Using the unnamed code with PBE, we search for the biaxial strain in the (0001) plane at which the density of HoB2 (P6/mmm) equals 8.55 g/cm³ within 0.03 g/cm³. The runs are restricted to -2, -1, 0, +1 and +2 %, and no other settings can be used.

Starting at 0 %, we obtain 8.71 g/cm³.

At this stage the value is too high. We know that stretching a crystal usually lowers its density, so we move to +2 % and obtain 8.44 g/cm³.

From a straight line through the two most recent points, the target lies near +1.2 %. At +1 %, the nearest available setting, the result is 8.57 g/cm³.

As this falls within the tolerance, we stop the search, having made three runs in total.